The task is to find the pressure at which WSnO5 (Pmn2_1) has a lattice parameter a of 3.770 Å, to within 0.002 Å. I use r2SCAN in VASP 6.6.1 for the runs. Runs are possible at 0, 3, 6 and 9 GPa, and at no settings outside this list.

I start at 0 GPa, which gives 3.802 Å. So far the result has been too high. Pressure usually shortens the lattice parameters, which is why I chose 3 GPa for the next run. The result was 3.786 Å.

Drawing a straight line through the last two points, I expect the target at about 6.0 GPa. The run at 6 GPa, the nearest setting, gives 3.771 Å. The search is complete after three runs, as the result falls within the tolerance.